### Finding the biaxial strain in the (001) plane that gives AlInCu2S4 (I-4) a target volume per atom

Which biaxial strain in the (001) plane brings the volume per atom of AlInCu2S4 (I-4) to 20.041 Å³, within 0.030 Å³? The answer is sought with PBE in VASP. Calculations are available only at the following settings: -2, -1, 0, +1 and +2 %.

A first calculation at -1 % yields 20.102 Å³. So far the result is too high. It is known that stretching a crystal usually gives it more volume. The search therefore continues with -2 % and obtains 19.938 Å³. The search ends without a match. Settings -2 % and -1 % are neighbours, and their results enclose the target of 20.041 Å³, yet both miss the tolerance. Closest is -1 % at 20.102 Å³. Linear interpolation places the target near -1.4 %.